Which pressure gives Rh (fcc) a volume per atom of 13.571 Å³, within 0.050 Å³? Runs with MEAM in LAMMPS 22 Jul 2025 are used to find it. Runs are available only at 0, 5, 10, 15 and 20 GPa.

Run one is at 15 GPa and gives 13.058 Å³.

So far the result is too low. Because pressure lowers the volume per atom, the search moved to 5 GPa. That run gave 13.476 Å³.

The result is closer but not yet there. A run further on, at 0 GPa, gives 13.718 Å³.

The result for 0 GPa lies on one side of 13.571 Å³, and the result for 5 GPa lies on the other. No setting lies between 0 GPa and 5 GPa. Neither result is close enough. The nearer result belongs to 5 GPa and is 13.476 Å³. A linear estimate for the target setting is about 3.0 GPa.